Computational screening of crystals that contain barium by mean nearest-neighbour distance

Among 16 crystals that contain barium, we search for one with a mean nearest-neighbour distance of 2.521 Å within 0.030 Å. Candidates are computed one by one using PBEsol in VASP.

For every candidate, mean atomic mass is known in advance:

\begin{tabular}{lr}
\hline
candidate & mean atomic mass (u) \\
\hline
KBaHfNbO6 (F-43m) & 54 \\
BaSr2Nb2O8 (R3m) & 48 \\
BaPd2TeC (P4mm) & 98 \\
Ba2AlPd2 (Fdd2) & 103 \\
BaWO4 (Cmcm) & 64 \\
BaMgF4 (R-3m) & 40 \\
BaRh2Bi2 (I4/mmm) & 152 \\
BaCdW2O8 (I-4) & 62 \\
Ba3Zr3Sn2C2 (P-4m2) & 95 \\
BaCaO2 (P-6m2) & 52 \\
BaCaMg4As4 (P2/m) & 57 \\
BaSrV2O6 (Fm-3m) & 42 \\
Ba3Sr2CdO6 (Pmmm) & 66 \\
BaO2 (I4\_1/amd) & 56 \\
BaHfC2 (R3m) & 85 \\
Ba4ZrHfPb2O12 (I4/mmm) & 71 \\
\hline
\end{tabular}

Earlier results for crystals that contain barium indicate that those with a higher mean atomic mass mostly have a larger mean nearest-neighbour distance, which is used to guide the search. We begin with Ba4ZrHfPb2O12, obtaining 2.265 Å. Next is BaPd2TeC, whose mean atomic mass of 98 u is higher. Its result is 2.506 Å. This crystal is the one sought, and the search ends after two runs.